## Matching a wanted transverse speed of sound within crystals of space group Pm

Among 12 crystals of space group Pm, one with a transverse speed of sound of 2.119 km/s, within 0.080 km/s, is sought. Calculations use PET-OMat-S in UPET 0.3.1, for one candidate at a time.

The table below gives the mean nearest-neighbour distance of every candidate. These values come from earlier calculations.

| candidate | mean nearest-neighbour distance (Å) |
|---|---|
| Nb2Mo2Se5S | 2.5429 |
| Co2AuPdGe4 | 2.4309 |
| Al2GaInSbAs3 | 2.5558 |
| Al2Co5Cu3 | 2.4613 |
| Co3NiSi3Ge | 2.2945 |
| Ni2PdRuGe4 | 2.4322 |
| Si7Sn | 2.3903 |
| Mg2BeCd2HgSe6 | 2.5011 |
| Fe2NiPtB4 | 1.9868 |
| CoNi2PdSi2Ge2 | 2.3491 |
| TiV3Co4Si4 | 2.3452 |
| AlGaIn2Sb4 | 2.7338 |

Among crystals of space group Pm, earlier results link a larger mean nearest-neighbour distance to a lower transverse speed of sound in most cases. This guides the search.

For Si7Sn, the first candidate, the transverse speed of sound is 4.108 km/s.

This is too high. So a crystal with a larger mean nearest-neighbour distance is next: Al2GaInSbAs3, with a mean nearest-neighbour distance of 2.5558 Å. It gives 2.598 km/s.

This lies above the target. We therefore try AlGaIn2Sb4, whose mean nearest-neighbour distance is larger, at 2.7338 Å. Its result is 2.082 km/s.

This crystal meets the target of 2.119 km/s. No more candidates need testing.